### The pressure at which SrBiSbO6 (P312) reaches a given mean nearest-neighbour distance

We look for the pressure that brings the mean nearest-neighbour distance of SrBiSbO6 (P312) to 2.0193 Å. A deviation of 0.0030 Å is allowed. The method is PBEsol, in the unnamed code. We can run the calculation at 0, 5, 10, 15 and 20 GPa only.

The calculation at 0 GPa comes first. It gives 2.0804 Å. The result is too high. Recall that pressure usually brings the atoms closer together. We therefore try 5 GPa and get 2.0600 Å. A linear estimate from the last two runs gives about 15.0 GPa. The closest setting we can use is 15 GPa. The result is 2.0301 Å. From the last two runs, a straight line puts the target at about 18.6 GPa. The nearest setting is 20 GPa. There we get 2.0183 Å. This is within the tolerance of the target value. We stop here after four runs.